## Which of the crystals of space group Cmmm has the wanted maximum zone-centre phonon frequency without LO shift

This record follows a search through 11 crystals of space group Cmmm for a maximum zone-centre phonon frequency without LO shift of 827.65 cm⁻¹, within 20.00 cm⁻¹. Each candidate is calculated in turn with MACE-MPA-0+D3(BJ), using MACE 0.3.16.

Before the search, we already know the mean atomic mass of each candidate, as listed below.

\begin{tabular}{lr}
\hline
candidate & mean atomic mass (u) \\
\hline
SiGeSn2O8 & 38.8 \\
GeSn3O8 & 46.4 \\
LiBiBr2Cl2 & 74.4 \\
SrCaZr2O6 & 40.6 \\
Zr3GeO8 & 39.5 \\
Hf3GeO8 & 61.3 \\
Ba2Br2O & 90.1 \\
TiSiO4 & 23.3 \\
HfTeO4 & 61.7 \\
GeTeO4 & 44.0 \\
Ba3Ti2SnO9 & 51.4 \\
\hline
\end{tabular}

The choice is guided by what earlier results show for crystals of space group Cmmm: where the mean atomic mass is higher, the maximum zone-centre phonon frequency without LO shift is mostly lower.

We start with GeTeO4. Its maximum zone-centre phonon frequency without LO shift is 633.67 cm⁻¹. Too low. Moving to a lower mean atomic mass, the search takes SiGeSn2O8, at 38.8 u, which returns 801.09 cm⁻¹. The value lies below the target. The next candidate, TiSiO4, has a lower mean atomic mass of 23.3 u and yields 853.01 cm⁻¹. No candidate was found. Going by the results collected and the rule used to choose candidates, a crystal that meets the target would have a mean atomic mass between 23.3 u and 38.8 u. None of the candidates still untried falls there. The best result, 853.01 cm⁻¹, belongs to TiSiO4.